At which pressure does the band gap of AlN (wurtzite) come to 6.23 eV, within 0.02 eV? Calculations with G0W0@PBE in VASP 6.6.1 answer this. The calculations were performed on crystal structures previously relaxed with PBEsol. Runs are possible at 0, 2.5, 5 and 10 GPa and at no other setting.

We start at 2.5 GPa, which gives 5.89 eV. That is below the target, but one point does not tell which way to go. A run at 5 GPa gives 6.01 eV.

Drawing a straight line through the last two results gives about 9.6 GPa for the target. The closest setting that can be run is 10 GPa. It gives 6.23 eV. That is within the accepted range of the target, so the search finishes here.